**Ga3AlN4 (Cm): reaching a target mean nearest-neighbour distance by varying the biaxial strain in the (001) plane**

Using VASP with PBE, we search for the biaxial strain in the (001) plane at which the mean nearest-neighbour distance of Ga3AlN4 (Cm) equals 1.935 Å to within 0.001 Å. Calculations can be run only at the settings -1, 0, +1 and +2 %.

Our starting point is +1 %. There the result is 1.943 Å.

We know that stretching a crystal usually moves its atoms apart. With the current value too high, this points to 0 % as the next setting, and the run there gives 1.936 Å.

This is within the tolerance, so the search ends here.